Finding the strain along [100] under uniaxial stress that gives HfNbSi2O8 (P2) a set volume per atom

The strain along [100] under uniaxial stress is sought at which the volume per atom of HfNbSi2O8 (P2) comes to 11.08 Å³ (tolerance 0.01 Å³). Method: PBE in SIESTA 5.4.2. The search is restricted to the settings -3.6, -2.4, -1.2 and 0 %.

The run at 0 % comes out at 11.14 Å³.

Stretching a crystal usually gives it more volume. With the value too high, the search moves to -1.2 %, which gives 11.08 Å³. The target of 11.08 Å³ is met within the tolerance, and the search stops here.